For TiAs (NiAs type), what biaxial strain in the (0001) plane gives a volume per atom of 17.62 Å³ within 0.02 Å³? Calculations with MS2, done in VASP 6.6.1, will tell us. The calculations can only be run at the following settings: -0.8, 0, +0.8 and +1.6 %.

At +0.8 %, the starting point, the calculation yields 17.47 Å³.
The result so far is too low. Since stretching a crystal usually gives it more volume, the next setting should lie on the side that corrects this, so we ran +1.6 %, which gave 17.62 Å³.
That is close enough to the target of 17.62 Å³, and no further runs were needed. In total the search took two runs.